### Which of the crystals with the wurtzite structure has the wanted effective electron mass

This search runs through 10 crystals with the wurtzite structure, one calculation at a time, until one has an effective electron mass of 0.246 mₑ, within 0.008 mₑ. All calculations use mBJ in VASP 6.6.1. These calculations start from structures that had already been relaxed, using PBEsol rather than the method applied here.

Previous calculations have established the minimum direct gap of every candidate. These values are collected in the following table.

| candidate | minimum direct gap (eV) |
|---|---|
| BAs | 2.7 |
| ZnSe | 2.9 |
| CdS | 2.7 |
| BP | 3.6 |
| GaN | 3.1 |
| AlN | 5.4 |
| InP | 1.7 |
| BN | 9.7 |
| CdSe | 2.0 |
| ZnS | 3.9 |

Previous results for crystals with the wurtzite structure point to a pattern. Those with a larger minimum direct gap tend to have a larger effective electron mass, and this pattern steers the search.

First in line is ZnS, with a result of 0.270 mₑ. To bring the value down toward the target, we take GaN, with a smaller minimum direct gap of 3.1 eV. Its result is 0.242 mₑ. That result lies within the tolerance, which makes this crystal the one being sought. The search ends after two runs.